Screening crystals of four elements for a prescribed elastic constant C11

Among 14 crystals of four elements, we look for one with an elastic constant C11 of 70.27 GPa within 9.00 GPa. The elastic constant C11 is calculated for one candidate at a time with PET-MAD-S 1.6 in UPET 0.3.1.

We list the volume per atom of the candidates in the table below. The values are taken from earlier calculations.

```
candidate           volume per atom (Å³)
TaNbCN (P-6m2)                      11.2
MgCu5Se3S3 (P3m1)                   19.5
TiNbGeC (R3m)                       13.9
BeAg2GeS4 (I-4)                     19.8
MgPb3Te2Se2 (R3m)                   30.0
BaSrLi2H6 (P4/mmm)                  11.9
Zn2Hg4Te3S3 (P3m1)                  28.2
LuAl2GaS6 (R3)                      19.1
Si4SnPbC4 (P3m1)                    14.8
MgCdSn2O6 (R3)                      12.1
Cd3HgTe3Se (R3m)                    33.7
Rb4Cd2CS2 (P4/mmm)                  30.1
K2ZnCdSb2 (P-6m2)                   32.8
Sr6SiSN2 (P4/mmm)                   26.3
```

Earlier results for crystals of four elements show that those with a larger volume per atom mostly have a lower elastic constant C11. This guides the choice among the candidates. For BeAg2GeS4, the first candidate, the elastic constant C11 is 90.25 GPa. This result is too high, so the next candidate should have a larger volume per atom. It is Sr6SiSN2, with a volume per atom of 26.3 Å³, and gives 100.19 GPa. Contrary to the expected trend, Sr6SiSN2 lies further from the target. The volume per atom alone does not decide the outcome. Since the value is too high, Zn2Hg4Te3S3 is taken next for its larger volume per atom of 28.2 Å³. The result is 65.54 GPa. This crystal is the one that was sought. Its value matches the target of 70.27 GPa within the tolerance.